Finding a crystal with a target density among crystals of three elements

The question is which of 11 crystals of three elements has a density of 8.45 g/cm³, within 0.20 g/cm³. The density is calculated for one candidate at a time with PBEsol in SIESTA. The table below lists the mean atomic mass of each candidate, which is known in advance.

| candidate | mean atomic mass (u) |
|---|---|
| Mn2NiCu (R3m) | 58.03 |
| Mn2NF (R-3m) | 35.72 |
| CaWO3 (cubic perovskite) | 54.38 |
| CaCu2Si2 (Fmmm) | 44.67 |
| Fe2PSe5 (I4_1/amd) | 67.19 |
| CoNiSb6 (C2/m) | 106.02 |
| La3AlC (Pm-3m) | 91.14 |
| YAlN2 (P4/mmm) | 35.98 |
| NiCu5Sn6 (R-3) | 90.72 |
| CsNaCl2 (P4/mmm) | 56.70 |
| Ta4Si3Ge (Pmmm) | 110.09 |

Earlier results show that, for crystals of three elements, those with a higher mean atomic mass mostly have a higher density. The choice of candidates follows this.

The first candidate, Ta4Si3Ge, gives 11.63 g/cm³. Since the result is too high, I moved to a crystal with a lower mean atomic mass, namely Fe2PSe5 (67.19 u), which gives 4.82 g/cm³. From a straight line through the two most recent results, the target should sit at a mean atomic mass of about 90.06 u. The best match left is NiCu5Sn6 at 90.72 u, giving 8.37 g/cm³. So this is the one, and the search ends after three runs.